For AlBN2 (P-6m2), the pressure giving a lattice parameter a of 2.858 Å (within 0.001 Å) is determined by PBE+D3 calculations in Quantum ESPRESSO 7.5. Runs can be made at 0, 1.5, 3 and 4.5 GPa and at no other settings.

The first run, at 0 GPa, gives 2.873 Å. As the value is too high and pressure usually shortens the lattice parameters, the next run uses 3 GPa. The result is 2.862 Å. A linear estimate from the last two runs gives about 4.1 GPa. The closest setting available is 4.5 GPa, which yields 2.858 Å. The result meets the target of 2.858 Å within tolerance, so the search stops here, after three runs.